Using SevenNet with SevenNet-0, we search for the pressure at which the lattice parameter a of Cu2SeS (P-6m2) comes to 3.88 Å within 0.01 Å. Runs can be carried out at 0, 3, 6, 9 and 12 GPa but not in between or beyond these settings.

The first run, at 0 GPa, gives 3.92 Å. It is well established that pressure usually shortens the lattice parameters. With the current value too high, the sensible next choice is 3 GPa, and it yields 3.88 Å. That is within the tolerance, so the search stops here.